# The volume per atom of K3NaCr2O8 (P-3m1) as a function of strain along [0001] under uniaxial stress

In this example, runs with PBEsol in VASP 6.6.1 are made at different settings of strain along [0001] under uniaxial stress until the volume per atom of K3NaCr2O8 (P-3m1) lies within 0.01 Å³ of 15.99 Å³. The setting can take only the values 0, +1, +2 and +3 %, and each run uses one of these.

Starting at 0 %, the calculation gives 15.70 Å³.

So far the value is too low. It is known that stretching a crystal usually gives it more volume. The search therefore moves to +2 %, with the result 15.89 Å³.

From a linear estimate based on the last two runs, the target should be reached at roughly +3.1 %. The nearest available setting is +3 %, so the next run is made there. It gives 15.99 Å³.

Since this value is within the tolerance, no further run is needed. In total, the search took three runs.